The aim was a density of 3.905 g/cm³ for MgCdSeS (P3m1), within 0.006 g/cm³, by varying the biaxial strain in the (0001) plane. Calculations used revTPSS in VASP. Only -0.75, 0, +0.75 and +1.5 % are available as settings for the runs.

We started at 0 %. This gives 3.946 g/cm³. The current result is too high. Because stretching a crystal usually lowers its density, the search moved to +0.75 %, which gave 3.915 g/cm³. The target was not yet reached, so we went on to +1.5 %. It gives 3.887 g/cm³. No setting met the tolerance. The target of 3.905 g/cm³ lies between the results for +0.75 % and +1.5 %, which are neighbouring settings, but neither result is close enough. The closest is +0.75 %, with 3.915 g/cm³. A straight line between the two results reaches the target at about +1.02 %.